Calculations with PBE+U in the unnamed code are run on one candidate at a time to find which of 14 crystals that contain zirconium has a mean nearest-neighbour distance of 2.1415 Å, within 0.0100 Å. Each candidate's mean atomic mass is known in advance:

| candidate | mean atomic mass (u) |
|---|---|
| BaSrZrTiO6 (F-43m) | 46.00 |
| ZrTi2Pb3O9 (P4/mmm) | 63.50 |
| Sr2ZrTiO6 (I4/m) | 41.03 |
| Ba2ZrHfO6 (P4/mmm) | 64.04 |
| KLaZrTiO6 (P2/m) | 41.31 |
| PbZrO3 (cubic perovskite) | 69.28 |
| ZrHfO4 (P-42_1m) | 55.62 |
| Zr2TiSiO8 (Cmm2) | 32.20 |
| SrCaZr2O6 (Cmmm) | 40.61 |
| NaLaZrTiO6 (P2/m) | 39.70 |
| LiLaZrTiO6 (P2/m) | 38.09 |
| La2ZrPbO6 (R-3) | 67.22 |
| Li2ZrWO6 (P4/m) | 38.49 |
| Zr2SiGeO8 (Cmm2) | 34.26 |

The choice is guided by earlier results for crystals that contain zirconium: where the mean atomic mass is higher, the mean nearest-neighbour distance is mostly larger too.

First comes Sr2ZrTiO6. Its mean nearest-neighbour distance is 2.1261 Å.

The last result is too low, so a crystal with a higher mean atomic mass comes next: KLaZrTiO6, at 41.31 u. It gives 2.1392 Å.

Close enough to 2.1415 Å, so this crystal is the one looked for.